For VCrS4 (P-6m2), the biaxial strain in the (0001) plane that gives a volume per atom of 15.685 Å³ within 0.040 Å³ is determined with PBE+D3(BJ), using VASP 6.6.1. Runs are possible only at the following settings: -1.5, -0.75, 0, +0.75 and +1.5 %.

At 0 %, a value of 15.875 Å³ is obtained in the first run. The value obtained so far is too high. Since stretching a crystal usually gives it more volume, −1.5 % was run next, and 15.502 Å³ was obtained. A straight line through the last two runs reaches the target at about −0.76 %. The nearest available setting, −0.75 %, gives 15.694 Å³. This lies within the tolerance of the target, and the search is stopped here.